### Finding the strain along [1-100] under uniaxial stress that sets the volume per atom of W4Te7Se (P3m1)

We look for the strain along [1-100] under uniaxial stress at which W4Te7Se (P3m1) has a volume per atom of 25.614 Å³. A deviation of up to 0.020 Å³ is accepted. Each run is a rev-vdW-DF2 calculation with CP2K. Runs are only possible at -3, -2, -1 and 0 %.

At 0 %, the first calculation gives 25.915 Å³.

The search stands at a value that is too high. It is known that stretching a crystal usually gives it more volume. Following that, the next setting is -2 %. It gives 25.614 Å³. This matches 25.614 Å³ within the tolerance. No further runs are needed.